The aim was to find the share of Zn replaced by Ag at which ZnPt (P4/mmm) has a lattice parameter c of 3.6233 Å, to within 0.0300 Å, using PET-MAD-S 1.6 calculations in UPET. Calculations are available only at 0, 25, 50, 75 and 100 %, so the answer is limited to these settings.

Starting at 75 %, we obtain 3.8316 Å. Since the value is too high and one run cannot tell which way to go, we checked 50 % as well and found 3.7086 Å. A straight line through the last two runs reaches the target at about 33 %. The nearest available setting is 25 %, which gives 3.5556 Å. Since the target of 3.6233 Å lies between the results for 25 % and 50 %, which are neighbours among the available settings, and neither is within the tolerance, the search finds no suitable setting. The best is 25 % with 3.5556 Å. A straight line through both results meets the target near 36 %.